Among 11 films that contain titanium, the aim is one with a density of states near the Fermi level of 0.77 states/eV per atom, within 0.03 states/eV per atom. Candidates are calculated one after another with PBEsol in VASP 6.6.1.

Below is the mean nearest-neighbour distance of each candidate, taken from earlier calculations.

| candidate | crystal structure | film | mean nearest-neighbour distance (Å) |
|---|---|---|---|
| TiVCN(110) | P4/mmm | 6.2 Å | 2.0177 |
| TiAlNiRu(110) | P4mm | 6.4 Å | 2.4914 |
| Ti2Mo2CN3(100) | Imm2 | 5.7 Å | 2.0150 |
| TiCoSi(010) | Pnma | 3.7 Å | 2.3261 |
| Ti2AlGa(110) | Pmmm | 9.2 Å | 2.7423 |
| Ti2Mo3(100) | C2/m | 19.0 Å | 2.6062 |
| ZrTiN2(11-20) | R-3m | 6.2 Å | 2.0380 |
| TiTaC2(110) | P4/mmm | 8.8 Å | 2.1174 |
| Ti2VC2N(110) | I4mm | 6.3 Å | 2.0379 |
| ZrTiSi4(110) | F222 | 6.4 Å | 2.4984 |
| TiPdSi2(010) | P2_1/m | 3.5 Å | 2.4536 |

The choice of candidates rests on earlier results for films that contain titanium: those with a larger mean nearest-neighbour distance mostly have a higher density of states near the Fermi level.

I started with Ti2AlGa(110). Its density of states near the Fermi level comes out as 1.11 states/eV per atom.

That is too high, so the next candidate has a smaller mean nearest-neighbour distance: TiPdSi2(010), at 2.4536 Å. It gives 0.78 states/eV per atom.

This is the crystal I was looking for, so the search ends here.